Which of 16 crystals of space group C2/m has a minimum direct gap of 1.16 eV, within 0.10 eV? We answer this by calculating the minimum direct gap of one candidate after another with LDA in CP2K. For each candidate, the volume per atom from earlier calculations is given below.

```
candidate,volume per atom (Å³)
GaInCu2O4,12.08
GaIn2Se3,24.22
V2Zn2O7,11.62
Y5InN6,13.72
Mg3Te2Se,23.95
YSc6InN8,11.49
Ga3Te2Se,27.67
La2Sc2InN5,13.99
Zn2Sn3O8,11.97
Al5InN6,8.85
Mg5ZnSe6,19.80
MgTiO3,11.22
GaB2N3,10.27
ScAl2Ga2N5,9.16
AlBN2,10.42
CdSnO3,13.41
```

The choice of candidates follows a trend from earlier results for crystals of space group C2/m: a larger volume per atom mostly comes with a smaller minimum direct gap. We start with Al5InN6, which gives 3.26 eV. This is above the target, so a crystal with a larger volume per atom is next: Mg5ZnSe6, with 19.80 Å³. It gives 1.10 eV. The search is thus complete after two runs, with this crystal as the result.